The aim here is to find the pressure for which MgZnPbS3 (Imm2) has a minimum direct gap of 1.440 eV, within 0.009 eV, using LDA calculations in FLEUR. The geometries were taken from a preceding relaxation with PBE. Runs are limited to 0, 2, 4 and 6 GPa, and no intermediate settings are available.

At 0 GPa, the starting point, the result is 1.620 eV. A value that is too high at the outermost setting leaves only one direction for the search. The next run therefore used 2 GPa, and the value obtained was 1.563 eV.

The last two results define a straight line that meets the target at about 6.3 GPa. At 6 GPa, the nearest setting available, the value is 1.436 eV. This lies within the tolerance, and the search is complete after three runs in total.